Screening crystals that contain nickel for a target mean nearest-neighbour distance

This search looks among 14 crystals that contain nickel for a mean nearest-neighbour distance of 2.46 Å within 0.01 Å. Candidates are taken one by one, and each is calculated with r2SCAN in GPAW 26.7.0. Each candidate is listed with its mean atomic mass, which is known beforehand.

| candidate | structure | mean atomic mass (u) |
|---|---|---|
| CoNiSi4 | Pmmn | 38 |
| Al5Ni2Cu2Rh | Cm | 48 |
| NiSi2 | fluorite | 38 |
| Ni4SiGe3 | Pm | 60 |
| TiNi2Au | Heusler | 91 |
| Zn3Ni3Ge2 | Pmm2 | 65 |
| LuNi5 | P6/mmm | 78 |
| Fe3Co2Ni | P4/mmm | 57 |
| Al4NiRhRu2 | Pmm2 | 59 |
| NbNiSi2Ge2 | C2 | 59 |
| Fe2NiPt | Pmm2 | 91 |
| Ni2Pd2Si3Ge | Pm | 61 |
| ZnFe4NiO8 | R3m | 34 |
| Co2NiPtSi4 | Pm | 60 |

For crystals that contain nickel, earlier results suggest that the mean nearest-neighbour distance is mostly larger where the mean atomic mass is higher. We use this as a guide.

We start with Ni2Pd2Si3Ge, which gives 2.36 Å.

The result is too low. Going to a higher mean atomic mass leads us to LuNi5 (mean atomic mass 78 u), with a result of 2.46 Å.

This crystal therefore meets the target of 2.46 Å, and the search is complete.